The band gap of HfSi2GeO8 (I-4m2) depends on the biaxial strain in the (001) plane. Target: 1.429 eV, tolerance 0.010 eV. Each run is a PBE calculation in VASP. Runs are possible at -1.6, -0.8, 0, +0.8 and +1.6 % only.

Run 1 at 0 % gives 1.293 eV.

Too low, and one point cannot show the trend. Second run at +1.6 %: 1.192 eV.

A straight line through the last two runs reaches the target at about -2.15 %. The nearest available setting is -1.6 %. It gives 1.424 eV.

The result is close enough to 1.429 eV. The search ends here, after three runs.